Which of 10 crystals of space group P2 has a mean nearest-neighbour distance of 2.70 Å, within 0.04 Å? The mean nearest-neighbour distance is calculated with PBE in GPAW, one candidate at a time. The following table gives the known mean atomic mass for every candidate.

| candidate | mean atomic mass (u) |
|---|---|
| SiSnS4 | 45.8 |
| SiGe2SnO8 | 35.0 |
| MgCdWMoO8 | 45.4 |
| TiSiO4 | 23.3 |
| MgCdW2O8 | 52.7 |
| ZrHfGe2O8 | 45.2 |
| GePbCO6 | 43.1 |
| Ti2TaSi4Ge2 | 59.4 |
| SnSiO4 | 35.1 |
| TaVTe4Se4 | 105.8 |

Earlier results hold a useful trend for crystals of space group P2. Their mean nearest-neighbour distances mostly rise with their mean atomic masses, so a higher mean atomic mass points to a larger mean nearest-neighbour distance, and this guides the choice. We start with MgCdW2O8 and obtain 1.90 Å. This is too low, so the next candidate has a higher mean atomic mass: TaVTe4Se4, at 105.8 u. It gives 2.70 Å. This crystal is the one sought, and the search ends.